# Screening crystals of space group I4/mmm that contain nickel by their bulk modulus

We want a crystal with a bulk modulus of 188.13 GPa, give or take 3.00 GPa, from a set of 11 crystals of space group I4/mmm that contain nickel. Each candidate gets its own PBE calculation in VASP.

For reference, the table below gives the volume per atom of the candidates, taken from earlier calculations.

```
candidate  volume per atom (Å³)
Ni2Pd                    12.479
Be12Ni                    8.217
Fe2Ni                    11.435
Mn2NiPt                  13.914
Na2NiO2                  19.614
NiCuSn                   15.165
FeNi2                    11.154
Al2Ni                    13.515
Ni                       10.833
Ni2RuSi6                 13.969
Al2CoNi                  11.913
```

In earlier results for crystals of space group I4/mmm that contain nickel, the bulk modulus was mostly lower where the volume per atom was larger. This helps decide which candidate to try.

The first candidate is Ni. Its bulk modulus comes out at 197.95 GPa.

The result is too high. We move to Fe2Ni, whose volume per atom is larger at 11.435 Å³, and get 161.42 GPa.

The result is too low. We move to FeNi2, whose volume per atom is smaller at 11.154 Å³, and get 189.90 GPa.

That fits the target of 188.13 GPa. The crystal is found after three runs.